Finding the share of V replaced by Nb at which TaVN2 (P-6) reaches a target volume per atom

The question addressed here is which share of V replaced by Nb brings the volume per atom of TaVN2 (P-6) to 11.5 Å³, to within 0.1 Å³, and it is answered by a series of PBE calculations with GPAW. Only the settings 0, 33.3, 66.7 and 100 % are admissible in the runs, which means that the search proceeds over these values alone.

A first calculation at 33.3 % gives a value of 10.9 Å³. This value is too low, and since a single run does not show which way to go, a second run is made at 100 %. It gives 11.5 Å³. This lies within the tolerance around the target of 11.5 Å³, so the search ends here after two runs.